We search 9 crystals that contain oxygen for a band gap of 2.88 eV, allowing 0.10 eV. One candidate at a time is calculated with r2SCAN0 in the unnamed plane-wave code.

The mean atomic mass of each candidate is already known and is listed below.

| candidate | mean atomic mass (u) |
|---|---|
| Ca3Nb2O8 (C2/m) | 33.4 |
| Ca3V2O8 (C2/m) | 26.9 |
| Ca2TiPtO6 (I4/m) | 41.9 |
| Cu8Se3O (F-43m) | 63.4 |
| Cs2Pb2O3 (R-3m) | 104.0 |
| Cs2Ge2O3 (R-3m) | 65.6 |
| Cs2Sn2O3 (R-3m) | 78.7 |
| SnO2 (rutile) | 50.2 |
| Cu2O (Pn-3m) | 47.7 |

Guide for the search: in earlier results for crystals that contain oxygen, a higher mean atomic mass mostly came with a smaller band gap. Starting with Cu2O, the band gap comes out as 2.99 eV. Above the target: the next choice is SnO2, with a higher mean atomic mass of 50.2 u, giving 4.38 eV. For SnO2, the result lies further from the target than before. This shows that the mean atomic mass does not determine everything. Since the result is too high, we choose Cs2Ge2O3, whose mean atomic mass of 65.6 u is higher. The calculation gives 2.79 eV. The match is within the tolerance, so the search over crystals is complete.